Setting the volume per atom of ZrHfN2 (Pmma) through the biaxial strain in the (010) plane

The aim here is to find the biaxial strain in the (010) plane that gives ZrHfN2 (Pmma) a volume per atom of 11.470 Å³ within 0.040 Å³. All calculations were done with r2SCAN in VASP 6.6.1. Only -3.6, -2.4, -1.2 and 0 % can be used as settings.

The first run, at 0 %, gives 11.786 Å³. I found the value to be too high. As stretching a crystal usually gives it more volume, the next setting to try was -1.2 %, and it gave 11.582 Å³.

A linear estimate from the last two points gives about -1.9 %, so I chose the nearest available setting, -2.4 %. This yields 11.384 Å³. Between the neighbouring settings -2.4 % and -1.2 % the result crosses the target of 11.470 Å³, but neither run falls within the tolerance. Of the two, -2.4 % is closer, at 11.384 Å³. Interpolating linearly, I estimate that the target would be reached at about -1.9 %.

Below, each run mentioned in the text appears in the order in which I performed it.

```
strain (%)	volume per atom (Å³)
0	11.786
-1.2	11.582
-2.4	11.384
```